Finding the biaxial strain in the (0001) plane that gives CaSb2O6 (P-31m) the wanted band gap

At which biaxial strain in the (0001) plane does the band gap of CaSb2O6 (P-31m) reach 3.0 eV, within 0.1 eV? To answer this, we ran rev-vdW-DF2 calculations in VASP. We only have calculations at -4.5, -3, -1.5 and 0 %, so those are the settings to choose from.

A first calculation at 0 % comes out at 2.7 eV. At the end of the range, the first run gave a value that is too low. That leaves settings on one side only. Next is −1.5 %, which gives 3.0 eV. This is close enough to the target of 3.0 eV, and the search ends after two runs.